# Which share of Te replaced by Se gives Te (P3_121) the wanted lattice parameter b

We search for the share of Te replaced by Se that brings the lattice parameter b of Te (P3_121) to 4.31 Å, with a tolerance of 0.01 Å. Each run uses PBEsol in VASP. The choice of settings is limited to 0, 16.7, 50, 83.3 and 100 %.

A first run at 16.7 % returns 4.26 Å. The result falls short of the target. A second run at 50 % is needed to see the trend, and it yields 4.16 Å. From the last two runs, a linear estimate gives roughly 0 %. The nearest setting is 0 %, with a result of 4.31 Å. The value is close enough to the target, so the search ends after three runs.